The target is an elastic constant C11 of 58 GPa with a tolerance of 4 GPa, among 16 crystals that contain lithium. Calculations use PET-MAD-S 1.6 in UPET, one candidate at a time. The table lists the volume per atom of each candidate, taken from earlier calculations.

```
candidate    structure  volume per atom (Å³)
LiHg         CsCl type                  17.9
LiIn2Pd        Heusler                  17.6
Li4AgI5           R-3m                  27.3
LiSn2As2          R-3m                  23.5
LiLu         CsCl type                  22.4
LiMgAlF6          P312                   9.7
SrLi4Se2Br2     P4/mmm                  25.7
KLi2BN2         I4/mmm                  11.6
LiY6Al           P-6m2                  27.8
Li2MgCd       P6_3/mmc                  21.0
SrLiN         P4_2/mmc                  18.0
Li2PbBiP          P4mm                  24.7
LiCu4As2P       P4/mmm                  18.8
Li8TiO6         P6_3cm                   9.4
LiCuCl2         P4/mmm                  16.5
CaLiInF6         P-31c                  13.2
```

The choice follows a trend from earlier results for crystals that contain lithium: where the volume per atom is larger, the elastic constant C11 is mostly lower.

1. The first candidate is CaLiInF6, with an elastic constant C11 of 97 GPa.
2. Since the value exceeds the target, we pick LiCu4As2P, with a larger volume per atom of 18.8 Å³. Its result is 57 GPa.

The result meets the target, so this crystal ends the search.